Which of 11 crystals of space group R-3m has an effective hole mass of 0.787 mₑ, within 0.100 mₑ? To answer this, the effective hole mass is calculated candidate by candidate at the LDA level using VASP 6.6.1. The table below gives the band gap of each candidate, taken from previous calculations.

| candidate | band gap (eV) |
|---|---|
| GaP | 0.657 |
| Mg5Te3Se2 | 0.379 |
| Al4C3 | 1.299 |
| CsYTe2 | 0.961 |
| RbKSn2O3 | 0.823 |
| NaPF4 | 3.252 |
| MgZn3C4N8 | 1.836 |
| Na2CdSe2O6 | 3.822 |
| ZrGe5N8 | 0.977 |
| KTlTeCl6 | 2.131 |
| HfGe5N8 | 1.130 |

Previous results for crystals of space group R-3m reveal a positive correlation: those with a larger band gap mostly exhibit a larger effective hole mass. This informs the order of evaluation.

The first candidate, HfGe5N8, gives an effective hole mass of 0.473 mₑ. As this falls short of the target, a crystal with a larger band gap is chosen next: MgZn3C4N8, with 1.836 eV, which gives 0.720 mₑ. As this matches the target within the tolerance, the crystal sought has been found and the search terminates.